The question for Mo2SeS3 (Pmn2_1) is this: at which biaxial strain in the (010) plane does its mean nearest-neighbour distance come to 2.446 Å, within 0.002 Å? Calculations with PET-MAD-S 1.6+D3(BJ) in UPET 0.3.1 will tell us. We should keep in mind that runs are possible only at -3, -1.5, 0, +1.5 and +3 %.

At 0 %, the first calculation gives a value of 2.424 Å. To correct a value that is too low, we use the fact that stretching a crystal usually moves its atoms apart. It points to +3 % as the next setting, for which we find 2.447 Å. Since this is within the tolerance of the target, the search ends at this point.